For Sb2Te2Se (single layer), the biaxial strain in its plane giving a film height of 7.489 Å within 0.020 Å is sought by calculation (PBE+D3, CP2K). Settings that can be run are limited to -3, -1.5, 0, +1.5 and +3 %.

The first calculation, at 0 %, yields 7.287 Å. The value is below the target, and the direction is not yet known. Second run at +1.5 % gives 7.184 Å. The last two runs, joined by a straight line, put the target near -2.9 %. At -3 %, the nearest setting, the result is 7.494 Å. That meets the target 7.489 Å within tolerance. Search stopped after three runs.